# Which share of Y replaced by Sc gives the wanted density for YB2 (P6/mmm)

The density of YB2 (P6/mmm) should come to 3.6 g/cm³, within 0.1 g/cm³. The question is which share of Y replaced by Sc achieves this. Runs with r2SCAN in VASP 6.6.1 are used to find out. The search is limited to 0, 25, 50, 75 and 100 %. Runs cannot be made at any other setting.

First run: at 25 %, the value is 4.7 g/cm³. Too high so far. To find the direction, the next run is at 0 %. The result is 5.0 g/cm³. The target lies the other way. The next setting is 50 %. It yields 4.4 g/cm³. The last step closed part of the gap. Going further, to 100 %, gives 3.6 g/cm³. This lies within the tolerance. The search took four runs.

The table lists all runs described above. They appear in the order they were made.

```
share replaced (%)  density (g/cm³)
25                              4.7
0                               5.0
50                              4.4
100                             3.6
```